Among 10 crystals that contain magnesium, we look for one with an elastic constant C12 of 28 GPa within 5 GPa, calculating the elastic constant C12 with MACE-MPA-0 in MACE 0.3.16 for one candidate at a time.

The following table shows the volume per atom of each candidate, taken from earlier calculations.

```
candidate          volume per atom (Å³)
Y2Mg3Bi4 (P-43m)                   37.8
Mg6TeSeS4 (R3)                     25.5
MgAl4CdO8 (F-43m)                  10.3
SrMgSO (R3m)                       17.7
Mg3Si2GeN6 (P31m)                  11.5
MgTiB2O6 (R-3)                      9.4
MgCd2Ag4Sn (R-3m)                  19.8
MgCu2SiO4 (P-3m1)                  10.9
MgCdSe2 (I-42d)                    28.6
MgHgS2 (P-4m2)                     25.1
```

Among crystals that contain magnesium, a larger volume per atom mostly goes with a lower elastic constant C12, according to earlier results. The search uses this to pick the next candidate.

Our first calculation, for MgAl4CdO8, gives an elastic constant C12 of 148 GPa. Since the result is too high, the next candidate has a larger volume per atom. We choose MgCdSe2 (28.6 Å³) and obtain 36 GPa. We continue with Y2Mg3Bi4, whose volume per atom is larger at 37.8 Å³, because the last result is too high. This yields 32 GPa. This crystal is the one the search looks for, so it ends here.